Which of 8 crystals of space group P31m that contain nitrogen has an estimated Vickers hardness of 11.8 GPa, within 0.5 GPa? The estimated Vickers hardness is calculated for one candidate at a time with PET-OMat-S in UPET 0.3.1. Earlier calculations provide the bulk modulus for every candidate, as shown below.

| candidate | bulk modulus (GPa) |
|---|---|
| Al3Ga3As2PN3 | 89.28 |
| Al2Ga3InN6 | 165.97 |
| B6AsP2N3 | 200.12 |
| AlGa2B3N6 | 231.95 |
| B6As2PN3 | 187.21 |
| Al5GaP2N4 | 130.27 |
| In6AsN5 | 101.15 |
| Al2GaB3N6 | 236.44 |

For crystals of space group P31m that contain nitrogen, earlier results indicate that the estimated Vickers hardness mostly rises with the bulk modulus: a higher bulk modulus usually means a higher estimated Vickers hardness. This informs the selection.

Calculation begins with B6AsP2N3, whose estimated Vickers hardness is 22.1 GPa. To lower the result, In6AsN5, with a lower bulk modulus of 101.15 GPa, is calculated next: 6.8 GPa. From the last two results, a linear estimate gives a bulk modulus of about 133.49 GPa. The closest candidate left is Al5GaP2N4 (130.27 GPa), which gives 11.5 GPa. It is thus the crystal sought, found after three runs.